Runs with r2SCAN in GPAW are made on 9 crystals that contain barium, one candidate at a time, to find one with a band gap of 2.9 eV to within 0.1 eV. The mean atomic mass is available for all the candidates, as follows.

| candidate | structure | mean atomic mass (u) |
|---|---|---|
| Ba2GeTeSe2S | Pm | 95 |
| BaC2 | I4/mmm | 54 |
| Ba2HfTiO6 | Amm2 | 60 |
| BaSr2Hf4PbO12 | I4/mmm | 71 |
| Ba2ZnWSe6 | Fm-3m | 100 |
| Ba2SrHf2TiO9 | Cmmm | 61 |
| Ba3Ge7Pb2 | C2/m | 111 |
| Ba7Sr | Fm-3m | 131 |
| Ba2CoWO6 | Fm-3m | 61 |

As a guide: in earlier results for crystals that contain barium, a higher mean atomic mass usually came with a smaller band gap.

1. A first run on Ba2HfTiO6 returns a band gap of 3.1 eV.
2. As the result is above the target, the next candidate should have a higher mean atomic mass. Ba2SrHf2TiO9, at 61 u, comes out at 3.0 eV.

This crystal meets the target of 2.9 eV, so no further candidates need checking.